The task: among 12 crystals of four elements, find a crystal with an effective electron mass of 0.076 mₑ, within 0.010 mₑ. The unnamed code with PBEsol calculates one candidate after another. For each candidate, the band gap is already known from earlier calculations:

| candidate | structure | band gap (eV) |
|---|---|---|
| YScAg2S4 | Cmm2 | 0.99 |
| AlInCd2O5 | P6_3/mmc | 0.32 |
| Al2In2S5O | C2 | 0.73 |
| Al3In2As2P3 | Cm | 0.97 |
| ZrHf2Pb3O9 | P4mm | 2.14 |
| Mg4SiGeO8 | F-43m | 3.87 |
| Al2In3As2P3 | R3m | 0.66 |
| Li2HgSiSe4 | Ama2 | 1.13 |
| Li2CdSiO4 | Pmn2_1 | 2.90 |
| Ga2CuPS2 | I-4m2 | 0.42 |
| Al3In2As3P2 | Imm2 | 0.88 |
| Al2Ga3InN6 | P3m1 | 1.10 |

The choice follows a trend from earlier results for crystals of four elements: those with a larger band gap mostly have a larger effective electron mass.

1. For Al2Ga3InN6, the first candidate, the calculated effective electron mass is 0.197 mₑ.
2. A smaller band gap should bring the value down, so we try Al2In3As2P3 (0.66 eV) and find 0.070 mₑ.

This value meets the target of 0.076 mₑ, so the search has found its crystal.